The task is to identify, from 13 crystals that contain germanium, a crystal whose density equals 9.76 g/cm³ within 0.30 g/cm³. I proceed candidate by candidate, calculating the density with r2SCAN in VASP.

The candidates and their known mean atomic masses are as follows.

```
candidate           mean atomic mass (u)
Hf2SiGeO8 (Cmmm)                   48.81
ZrGeTe4 (Cmc2_1)                  112.38
Ti2NbSi2Ge (P2/m)                  52.91
Si2Ge7Sn (R3m)                     68.33
NiPtSiGe (P2_1/m)                  88.62
TaCo6Ge6 (P6/mmm)                  74.64
HfTaGe2 (P4/mmm)                  126.17
Ti3GeSnC3 (P4/mmm)                 46.37
SiGe2 (Imma)                       57.78
In2SiGeO7 (Cm)                     40.21
ZrSiGe (F222)                      63.98
Ti4AlGeC2 (P-6m2)                  39.39
PdPt3Ge4 (Pm)                     122.77
```

Earlier results for crystals that contain germanium show that those with a higher mean atomic mass mostly have a higher density. I use this to guide the choice of the next candidate.

The search starts with In2SiGeO7. Its density is 5.34 g/cm³.

The result is below the target. Moving to a higher mean atomic mass, I took NiPtSiGe, at 88.62 u, which gives 10.32 g/cm³.

A straight line through the last two results puts the target at a mean atomic mass of about 83.18 u. Of the remaining candidates, TaCo6Ge6 comes nearest, at 74.64 u, and it gives 9.81 g/cm³.

I stop here, since this crystal meets the target of 9.76 g/cm³.